### Tuning the mean nearest-neighbour distance of Sr2ZrRuO6 (I4/m) by biaxial strain in the (100) plane

The aim is to find the biaxial strain in the (100) plane that brings the mean nearest-neighbour distance of Sr2ZrRuO6 (I4/m) to 2.1272 Å, within 0.0020 Å. Each run is a PBE calculation in Quantum ESPRESSO 7.5. For reference, the available settings are -2.4, -1.6, -0.8 and 0 %, and no others.

At 0 %, the first calculation yields 2.1366 Å.

A value that is too high calls for a change of setting, and stretching a crystal usually moves its atoms apart. The next choice is -1.6 %, with a result of 2.1156 Å.

A linear estimate based on the two most recent runs points to about -0.72 %. Running at the nearest setting, -0.8 %, gives 2.1260 Å.

This falls within the tolerance, so the search is complete.